We want to find the pressure at which the density of MoP (WC type) comes to 7.43 g/cm³, to within 0.03 g/cm³, and use PBE calculations in CP2K for this purpose. The calculations can only be run at the following settings: 0, 2.5, 5 and 10 GPa.

The search begins at 0 GPa, where the value is 7.21 g/cm³. Our current result is too low. We know from physics that pressure raises the density. This points to 2.5 GPa as the next setting, and the calculation gives 7.29 g/cm³. Drawing a straight line through the last two results, we expect the target near 6.9 GPa. We run the closest available setting, 5 GPa, and obtain 7.37 g/cm³. The change was in the right direction, yet too small. Going further, to 10 GPa, gives 7.52 g/cm³. No setting meets the tolerance. The target of 7.43 g/cm³ falls between the results for the neighbouring settings 5 GPa and 10 GPa, and there is no setting between these two to try. Of the two, 5 GPa comes closer, giving 7.37 g/cm³. Interpolating linearly, we would expect the target near 7.0 GPa.

For reference, the runs described in this section are gathered below, listed in the order in which they were performed.

```
pressure (GPa),density (g/cm³)
0,7.21
2.5,7.29
5,7.37
10,7.52
```